The biaxial strain in the (001) plane that brings the density of Zr2Ta3NbN3 (Cm) to 11.18 g/cm³ ± 0.01 g/cm³ is sought, using r2SCAN in VASP 6.6.1. The available settings are limited to 0, +0.5, +1 and +1.5 %. No other values can be run.

Starting at +1 % gives 11.11 g/cm³.

The value is too low. Since stretching a crystal usually lowers its density, the next run uses +0.5 %, which gives 11.18 g/cm³. That meets the target within the tolerance. The search stops here after two runs.